The question for Ta3NbRu4 (I4/mmm) is at which pressure its lattice parameter a reaches 4.25 Å, within 0.01 Å. We answer it with SevenNet-l3i5 calculations in SevenNet. Runs exist for 0, 4, 8, 12 and 16 GPa and for no other settings, so the question has to be answered on this grid.

A first calculation at 0 GPa yields 4.32 Å. As pressure usually shortens the lattice parameters, and the present value is too high, the search moves towards 8 GPa. With this setting we obtain 4.27 Å. From a straight line through the two latest points, the target should lie near 11.2 GPa. The closest setting available, 12 GPa, yields 4.24 Å. The result therefore meets the target of 4.25 Å within the tolerance, and we end the search.